The task is to find the share of Ag replaced by Cu that brings the mean nearest-neighbour distance of Ag (hcp) to 2.86 Å, within 0.02 Å. Each run is an r2SCAN calculation in VASP 6.6.1. Only the settings 0, 25, 50, 87.5 and 100 % are open to us.

First run: at 25 %, the result is 2.79 Å. This value is too low. One run does not show which way to go. So a second run is made at 50 %, and it gives 2.66 Å. Draw a straight line through the last two results. It meets the target near 12 %. We run the nearest setting, 0 %, and get 2.90 Å. The target, 2.86 Å, falls between the results for 0 % and 25 %. These two settings are neighbours. Neither run comes within the tolerance. 0 % is closest, with 2.90 Å. Linear interpolation puts the target at about 9 %.